The question addressed was which of 9 crystals that contain aluminium attains a band gap of 4.680 eV, within 0.200 eV. The band gap was calculated successively for single candidates, using HSE06@PBE with GPAW 26.7.0. The crystal structures had been relaxed beforehand with PBE.

The following table lists the candidates together with their known mean atomic mass.

```
candidate    structure  mean atomic mass (u)
AlGa5As2P4        P3m1                    54
Al3GaSbAs2P       Amm2                    57
Al2CdTe4        spinel                    97
AlAsO3             R3m                    30
AlGa2Sb2P         Imm2                    73
Al2SiSnO7           Cm                    28
Al3Ga2InN6          Pm                    35
Al2O3             Pbcn                    20
NbAlC2          P6_3mc                    36
```

Since, for crystals that contain aluminium, a higher mean atomic mass has mostly been accompanied by a smaller band gap in earlier results, candidates are chosen with this in view.

1. For Al3GaSbAs2P, calculated first, the result was 1.318 eV.
2. A result below the target was obtained, so Al2O3 was selected, having a lower mean atomic mass of 20 u. The calculation gave 7.142 eV.
3. A linear estimate from the last two results indicated a mean atomic mass of about 36 u. The nearest remaining candidate, NbAlC2 (36 u), yielded 1.326 eV.
4. Drawing a straight line through the previous two results pointed to a mean atomic mass of about 27 u. Among those left, Al2SiSnO7 (28 u) was closest. Its result was 4.602 eV.

The target of 4.680 eV is thus met within the tolerance, and the search is concluded after four runs.